Among 9 films with (10-10) faces, one with a maximum atomic spin moment of 2.956 μB is wanted. Results within 0.070 μB count as a match. The maximum atomic spin moment comes from PBEsol calculations in VASP, done for one candidate after another.

For each candidate, the mean nearest-neighbour distance is already known from earlier work. The table shows these values.

| candidate | crystal structure | film | mean nearest-neighbour distance (Å) |
|---|---|---|---|
| CoCu(10-10) | P-3m1 | 4.3 Å | 2.42 |
| Fe5Ge3Pb2(10-10) | – | 7 Å, Pb at the surface | 2.45 |
| MnBi(10-10) | NiAs type | 7.3 Å | 2.74 |
| Mn3FeTe4(10-10) | P-3m1 | 10.6 Å | 2.63 |
| NbFe2(10-10) | P6_3/mmc | 4.1 Å | 2.43 |
| CrSb(10-10) | NiAs type | 13.7 Å | 2.68 |
| NiCu(10-10) | R-3m | 3.6 Å | 2.38 |
| FeSb(10-10) | NiAs type | 10.3 Å | 2.51 |
| FeNi(10-10) | R-3m | 3.6 Å | 2.38 |

Among films with (10-10) faces, a larger mean nearest-neighbour distance mostly goes with a larger maximum atomic spin moment. This is known from earlier results. It helps us choose the next candidate. The first candidate is FeSb(10-10). Its maximum atomic spin moment comes out as 1.661 μB. The result falls short of the target. The next crystal needs a larger mean nearest-neighbour distance. CrSb(10-10) fits this with 2.68 Å. Its result is 2.978 μB. The target of 2.956 μB is met within the tolerance. The search over crystals took two runs.